Question: at which strain along [100] under uniaxial stress does the volume per atom of Al2SbAs (P-4m2) reach 27.008 Å³, within 0.020 Å³? Calculations with SevenNet-l3i5 in SevenNet 0.13.0 answer it. Runs are available only at -3, -2, -1 and 0 %.

At -3 %, the first run gives 26.907 Å³.

Current value: too low. It is known that stretching a crystal usually gives it more volume. That points to -2 %, which gives 27.017 Å³.

This meets the target of 27.008 Å³. No further runs.

Interpolating between the runs gives about -2.08 % for exactly 27.008 Å³.